Using GPAW 26.7.0 with WC, I went through 12 crystals that contain platinum one at a time to find one with a Fermi velocity of 7.61 ×10⁵ m/s, within 0.10 ×10⁵ m/s. All structures come from an earlier relaxation with PBEsol. Here is the known mean atomic mass for every candidate:

```
candidate   structure  mean atomic mass (u)
PtBi2          I4/mmm                   204
FeNi2Pt          Pmmm                    92
Cu3Pt            Imm2                    96
FePd2Pt       Heusler                   116
AlCo2Pt          Pmmm                    85
GaPt3      Cu3Au type                   164
PtRu3            Imm2                   125
PtMoSi           I4mm                   106
PdPt3      Cu3Au type                   173
PdPtTe2          Pmmm                   139
Fe3Pt      Cu3Au type                    91
MnFeNiPt         Pmmm                    91
```

For crystals that contain platinum, previous results show the Fermi velocity is mostly higher where the mean atomic mass is higher. We use this to pick the next candidate.

Candidate 1 is GaPt3, with a Fermi velocity of 3.51 ×10⁵ m/s.

That's too low, so next is a crystal with a higher mean atomic mass: PtBi2, at 204 u. It gives 7.66 ×10⁵ m/s.

This result fits, so this crystal is the answer and the search ends.